# Choosing the strain along [1-100] under uniaxial stress at which Te (P3_121) attains a required density

For Te (P3_121), which strain along [1-100] under uniaxial stress gives a density of 6.604 g/cm³, within 0.006 g/cm³? We answer this with calculations in CP2K 2026.2, using PBE+D3(BJ). A run may be requested at -4.5, -3, -1.5 and 0 %, but not at any other setting.

We begin at 0 %, which gives 6.483 g/cm³. The current value is too low. It is known that stretching a crystal usually lowers its density, so the appropriate next step is −1.5 %, for which the value is 6.526 g/cm³. From the last two runs, a linear estimate places the target near −4.2 %. The run at −4.5 %, the nearest available, yields 6.601 g/cm³. The result falls within the tolerance, so no further runs are needed. In all, three runs were made.

All of the runs set out above are collected in the following table, in the order in which they were made.

| strain (%) | density (g/cm³) |
|---|---|
| 0 | 6.483 |
| −1.5 | 6.526 |
| −4.5 | 6.601 |